The aim is to find the pressure at which the lattice parameter c of Ta2Nb2CN3 (P4/mmm) reaches 4.4079 Å, within 0.0020 Å. Calculations with PET-OMat-S in UPET answer this. The set of possible settings was limited to 0, 2, 4, 6 and 8 GPa.

We begin at 2 GPa. The result is 4.4351 Å. The value obtained so far is too high. Since pressure usually shortens the lattice parameters, the search moves to 4 GPa. This run gives 4.4258 Å. A linear estimate from the last two points puts the target near 7.8 GPa. We run at 8 GPa, the closest setting available. The result is 4.4080 Å. The result falls within the tolerance. In total, the search took three runs.